We calculate the maximum zone-centre phonon frequency without LO shift of 9 crystals that contain vanadium one by one with PET-OMAD-S in UPET until one reaches 660.94 cm⁻¹ within 9.00 cm⁻¹. Earlier calculations give the mean nearest-neighbour distance of each candidate, as the following table lists.

```
candidate          mean nearest-neighbour distance (Å)
Ta2VC3 (P-3m1)                                    2.15
V3Ag (Cu3Au type)                                 2.70
Hf3VC2N2 (P3m1)                                   2.23
Hf2VN3 (P-3m1)                                    2.16
BiVO4 (I4_1/a)                                    1.84
Nb2V2CN3 (P4mm)                                   2.07
Ti3VCN (Imm2)                                     2.02
YVO4 (I4_1/amd)                                   1.80
ZrV3CN3 (Amm2)                                    2.02
```

For crystals that contain vanadium, earlier results link a larger mean nearest-neighbour distance to a mostly lower maximum zone-centre phonon frequency without LO shift, and the search relies on this link.

Our first calculation, for Ti3VCN, gives a maximum zone-centre phonon frequency without LO shift of 720.41 cm⁻¹.

This is too high, so we turn to a crystal with a larger mean nearest-neighbour distance: Ta2VC3, with 2.15 Å, which gives 683.71 cm⁻¹.

A linear estimate from the last two results places the target near a mean nearest-neighbour distance of 2.23 Å. The nearest remaining candidate is Hf3VC2N2 (2.23 Å), which yields 658.79 cm⁻¹.

This crystal meets the target of 660.94 cm⁻¹, and the search stops.